Which biaxial strain in the (001) plane brings the mean nearest-neighbour distance of ScH2 (fluorite) to 2.0475 Å, within 0.0010 Å, can be answered with PBEsol calculations in VASP, and that is what was done here. Runs are only possible at 0, +1, +2 and +3 %, so the answer has to come from one of those settings.

The first run, at +3 %, gives 2.0730 Å. Because stretching a crystal usually moves its atoms apart, a result that is too high points toward +1 %. Running that setting gives 2.0558 Å. From a straight line through the last two runs, the target should be met at around 0.0 %. The closest setting is 0 %, and it gives 2.0473 Å. The result is within the tolerance, which ends the search after three runs.